Target: a band gap of 4.79 eV, with a tolerance of 0.20 eV, from a pool of 10 crystals of space group Fm-3m. We calculate candidates one by one with r2SCAN in the unnamed plane-wave code. Earlier calculations give the formation energy of each candidate. The table below lists them.

| candidate | formation energy (eV/atom) |
|---|---|
| Sr2ZrGeO6 | -3.06 |
| TiCu7 | 0.09 |
| MnNi6O8 | -1.29 |
| Al7Pt | -0.26 |
| In2SiF6 | -2.73 |
| Ba2ZnWO6 | -2.70 |
| Sr2ZrHfO6 | -3.58 |
| InPd7 | -0.25 |
| NaCa2OsO6 | -1.99 |
| Sr2MgReS6 | -1.20 |

For crystals of space group Fm-3m, earlier results point to a pattern: when the formation energy is higher, the band gap is mostly smaller. We choose candidates with that in mind.

1. First up is In2SiF6, which gives 4.08 eV.
2. That is too low, so the next pick has a lower formation energy: Sr2ZrGeO6, at -3.06 eV/atom. It gives 4.84 eV.

The search stops with this crystal, since it is the one we were looking for.